Question: which of 14 crystals that contain samarium has a density of 8.833 g/cm³, within 0.200 g/cm³? Method: MACE-MPA-0 in MACE, one candidate per run. Each candidate is listed below with its mean atomic mass, which is already known.

| candidate | structure | mean atomic mass (u) |
|---|---|---|
| SmGd | NiAs type | 153.8 |
| RbSmS2 | R-3m | 75.0 |
| SmZnSi | P4/nmm | 81.3 |
| SmMn2Si2 | I4/mmm | 63.3 |
| SmBi | rock salt | 179.7 |
| SmS | rock salt | 91.2 |
| LaSmCuO4 | I4mm | 59.5 |
| LaSmPt2Rh2 | Imm2 | 147.5 |
| SmGa3Pd | I-4m2 | 93.2 |
| SmY | NiAs type | 119.6 |
| LaSmSb2Te2 | P4mm | 131.3 |
| SmCuBiO4 | I4mm | 69.6 |
| SmYCuO4 | I4mm | 52.4 |
| SmB5P | P4mm | 33.6 |

Among crystals that contain samarium, those with a higher mean atomic mass mostly have a higher density. The search uses this as a guide. First candidate: LaSmSb2Te2, with a density of 7.117 g/cm³. Too low. SmGd is chosen next for its higher mean atomic mass of 153.8 u. The result is 7.705 g/cm³. This is too low. A crystal with a higher mean atomic mass is next: SmBi, with 179.7 u. It gives 8.912 g/cm³. The crystal meets the target. No further candidates are needed.